# Finding the strain along [100] under uniaxial stress that gives Sc2AlGaO6 (Cm) a target uniaxial stress

Target: a uniaxial stress of −1.98 GPa for Sc2AlGaO6 (Cm), within 0.20 GPa. I vary the strain along [100] under uniaxial stress and calculate with PBEsol, using VASP. I have no settings other than -1.5, -0.75, +0.75 and +1.5 % to work with.

I begin with −0.75 % and get −0.97 GPa. The value so far is too high. Since more stretching needs more tensile stress, I moved to −1.5 %, which gave −1.87 GPa. This result is within the tolerance, so no further runs are needed.